You wanted to know what strain along [010] under uniaxial stress brings the volume per atom of ZrV3O8 (C2/m) to 10.69 Å³, give or take 0.01 Å³. I ran PBE calculations in SIESTA to find out. The set-up only allows runs at -3, -2, -1 and 0 %, so I can't check any intermediate values.

A first calculation at 0 % came out at 10.74 Å³. Because stretching a crystal usually gives it more volume, a value that is too high tells you which side of the range to search. I therefore went to −1 % and got 10.72 Å³. That step went the right way but not far enough, so I went further, to −2 %, which gave 10.69 Å³. That falls within the tolerance, so no further runs were needed.